# The lattice parameter a of BaTiO3 (Amm2) as a function of the share of O replaced by Cl

The question is this. At which share of O replaced by Cl does the lattice parameter a of BaTiO3 (Amm2) reach 4.2429 Å, within 0.0200 Å? Calculations with SevenNet-0+D3(BJ) in SevenNet 0.13.0 will answer it. The choice of setting is limited. A run can be made at 0, 5.56, 8.33 and 16.67 % only.

The first run, at 8.33 %, gives 4.3206 Å. This is too high. One run does not show which way to go. A second run is therefore made at 16.67 %. It gives 4.3576 Å. The result moved further from the target. The next setting, 0 %, lies on the other side. There the value is 3.9800 Å. The target is enclosed by the runs at 0 % and 8.33 %. We therefore try 5.56 %, between them, and obtain 4.2519 Å. The result is close enough to 4.2429 Å. The search is complete after four runs. An interpolation between the runs places the exact value of 4.2429 Å at about 5.38 %.